Which of 12 crystals that contain phosphorus has a product of resistivity and mean free path of 14.826 ×10⁻¹⁶ Ω m², within 0.400 ×10⁻¹⁶ Ω m²? Candidates are calculated one after another with PBE in VASP. The Fermi velocity of each candidate is known from earlier calculations and is listed below.

| candidate | mean Fermi velocity (×10⁵ m/s) |
|---|---|
| TaNbP2 (R-3m) | 6.147 |
| VWPC (R3m) | 3.419 |
| Ir2P (antifluorite) | 9.747 |
| Nb2PC (P3m1) | 3.681 |
| InP (rock salt) | 7.030 |
| AlP2 (P6/mmm) | 11.299 |
| VP (NiAs type) | 2.298 |
| Al2PN (R-3m) | 8.161 |
| Al2AsP (R-3m) | 7.107 |
| TiAlP2 (P-4m2) | 2.201 |
| SnP (I4mm) | 12.999 |
| Al2SbP (R-3m) | 8.598 |

In choosing among the candidates, use is made of the observation that, for crystals that contain phosphorus, a higher Fermi velocity mostly goes with a smaller product of resistivity and mean free path.

The first candidate is VWPC, with a product of resistivity and mean free path of 12.646 ×10⁻¹⁶ Ω m². Since the value is too low, TiAlP2 is calculated next for its lower Fermi velocity of 2.201 ×10⁵ m/s. The result is 21.806 ×10⁻¹⁶ Ω m². Since the value is too high, VP is calculated next for its higher Fermi velocity of 2.298 ×10⁵ m/s. The result is 14.793 ×10⁻¹⁶ Ω m². The crystal sought is thus identified after three runs.